Calculations with PBEsol in Quantum ESPRESSO were used to find at which biaxial strain in the (0001) plane the band gap of ScAl2GaN4 (P3m1) came to 2.76 eV, within 0.01 eV. Calculations could be carried out only at -1.5, -1, -0.5 and 0 %.

Starting at 0 %, the calculation returned 2.92 eV. At the outermost setting, the first run had returned a value above the target. The search continued on the one remaining side with -0.5 %, which gave 2.87 eV.

A linear estimate from the last two runs gave about -1.60 %, and the calculation was therefore made at -1.5 %, the nearest setting, yielding 2.77 eV. The result lay within the tolerance around the target of 2.76 eV, so no further run was made.